For ZnNi (P4/mmm), we look for the biaxial strain in the (001) plane that gives a density of states near the Fermi level of 0.372 states/eV per atom within 0.010 states/eV per atom. The density of states near the Fermi level is calculated with PBE, using VASP 6.6.1. The available settings are 0, +1, +2 and +3 %. Values between them cannot be run.

Starting at +3 %, the calculation gives 0.394 states/eV per atom.
The result of the first run, made at the edge of the range of settings, was above the target. This leaves settings on one side only. Of these, +2 % is run next, with the result 0.341 states/eV per atom.
The search ends without a match. The target of 0.372 states/eV per atom lies between the results for the neighbouring settings +2 % and +3 %, but neither result is within the tolerance. The closer of the two is +3 %, with 0.394 states/eV per atom. A straight line between the two results reaches the target at about +2.6 %.